## Search for a target mean nearest-neighbour distance among crystals that contain silicon

Which of 10 crystals that contain silicon has a mean nearest-neighbour distance of 2.609 Å, within 0.010 Å? The mean nearest-neighbour distance is calculated with PBE in CP2K, one candidate at a time.

The table lists the known mean atomic mass of every candidate.

```
candidate,structure,mean atomic mass (u)
Ti2NbVSi4,Pmmm,44.0
Si5Sn2,Imma,54.0
Si3Ge,C2/m,39.2
Co2NiPtSi8,R3m,49.7
ZrSiGe,F222,64.0
CaAuPdSi2,I-4m2,79.9
Ru4Si3Ge,R3,70.1
SiGe7Sn2,Imm2,77.4
VW3Si4Ge4,Imm2,83.8
LaYPt4Si4,P4mm,112.0
```

Earlier data on crystals that contain silicon show that the mean nearest-neighbour distance is mostly larger where the mean atomic mass is higher. This holds for crystals that contain silicon and directs the search. The search starts with Ru4Si3Ge, which gives 2.418 Å. The result falls short of the target. LaYPt4Si4, whose mean atomic mass is higher at 112.0 u, follows and gives 2.604 Å. This crystal satisfies the target, and no further candidates are needed.